The task for Sr2SnO4 (Cmce) is to find the share of Sr replaced by Ba that brings its density to 6.116 g/cm³, within 0.040 g/cm³, using SevenNet-l3i5 calculations in SevenNet. Only 0, 25, 50, 75 and 100 % are available as settings for the runs.

First run at 0 %: 5.510 g/cm³. With the starting run at the edge of the range and its value too low, all remaining candidates lie on one side. Result for 25 %: 5.726 g/cm³.

Fitting a straight line to the last pair of runs points to about 70 %. At 75 %, the nearest setting on offer, the result is 6.134 g/cm³. This meets the tolerance. Search finished.